### Reaching a target volume per atom in Mn3PtN (P-4m2) by varying the biaxial strain in the (001) plane

We want the biaxial strain in the (001) plane at which Mn3PtN (P-4m2) has a volume per atom of 11.133 Å³. A deviation of up to 0.030 Å³ is acceptable. The calculations use PBEsol in VASP. Runs are available only at -3.6, -2.4, -1.2 and 0 %.

We begin at 0 %. The result is 11.311 Å³. At this point the value is too high. A known fact helps here: stretching a crystal usually gives it more volume. It points the search toward −2.4 %. The value for −2.4 % is 10.951 Å³. By a linear estimate, the target lies at about −1.2 %. The nearest setting available is −1.2 %, which yields 11.130 Å³. That result is close enough to the target of 11.133 Å³. The search stops here.